# Volume per atom of SnO2 (rutile) as a function of biaxial strain in the (001) plane

Problem: at which biaxial strain in the (001) plane does the volume per atom of SnO2 (rutile) reach 12.609 Å³, within 0.030 Å³? Calculations with PBEsol in VASP 6.6.1 answer this. The set of settings for which results can be obtained is limited to 0, +1, +2 and +3 %.

The search begins at 0 %, where the value is 12.214 Å³. The value so far is too low. Since stretching a crystal usually gives it more volume, the next run uses +1 %. It gives 12.374 Å³. Fitting a straight line to the last two runs gives roughly +2.5 %. The closest setting is +2 %, where the value is 12.541 Å³. Right direction, too short a step. The next run, at +3 %, gives 12.714 Å³. The search ends without a match. The neighbouring settings +2 % and +3 % give results on either side of 12.609 Å³, and both lie outside the tolerance. The nearer of the two is +2 % (12.541 Å³). Linear interpolation places the target at about +2.4 %.

For reference, the runs are tabulated here in the order in which they were carried out.

| strain (%) | volume per atom (Å³) |
|---|---|
| 0 | 12.214 |
| 1 | 12.374 |
| 2 | 12.541 |
| 3 | 12.714 |